# Search over biaxial strain in the (001) plane for a target density of YGaN2 (P-4m2)

Task: find the biaxial strain in the (001) plane at which YGaN2 (P-4m2) has a density of 5.45 g/cm³ ± 0.01 g/cm³, using PBEsol in VASP. Calculations are limited to the settings -3, -2, -1 and 0 %.

The first run, at 0 %, gives 5.37 g/cm³.
The current result is too low. Because stretching a crystal usually lowers its density, the step goes to -1 %. It gives 5.40 g/cm³.
The linear estimate from the last two runs is about -2.7 %, so the next run is at -3 %, the closest available setting: 5.50 g/cm³.
A straight line through the last two results points to roughly -2.0 %. We take -2 %, the nearest setting available, and get 5.45 g/cm³.
The result is close enough to 5.45 g/cm³, and the search ends here.